The question here is at which biaxial strain in the (0001) plane the mean nearest-neighbour distance of Mo2TeSe2S (P3m1) reaches 2.5233 Å, within 0.0009 Å. We answer it with MACE-MPA-0+D3(BJ) calculations in MACE. The list of possible settings is short: -1.6, -0.8, 0, +0.8 and +1.6 %. Nothing outside that list can be run.

A first run at 0 % gives 2.5274 Å. The result is too high. It helps to recall that stretching a crystal usually moves its atoms apart. Following that, we try -1.6 %, which gives 2.5186 Å. If we draw a straight line through the last two points, it hits the target near -0.75 %. So we run at -0.8 %, the closest available setting, and get 2.5229 Å. Close enough, so no further runs are needed.

Every run mentioned so far appears in the table below, earliest first.

| strain (%) | mean nearest-neighbour distance (Å) |
|---|---|
| 0 | 2.5274 |
| -1.6 | 2.5186 |
| -0.8 | 2.5229 |